This search finds the biaxial strain in the (10-10) plane that brings the minimum direct gap of Al2SbAs (R3m) to 0.48 eV, with a tolerance of 0.01 eV. All runs were done with LDA in CP2K. Keep in mind that the calculations are available at 0, +0.8, +1.6 and +2.4 % and at no other settings.

At 0 %, the result is 0.57 eV. Starting from an extreme setting, the first result was too high. Settings on that side are exhausted by definition, so we move inward to +0.8 %. The result there is 0.48 eV. This is acceptably close to the target of 0.48 eV, so the search is complete.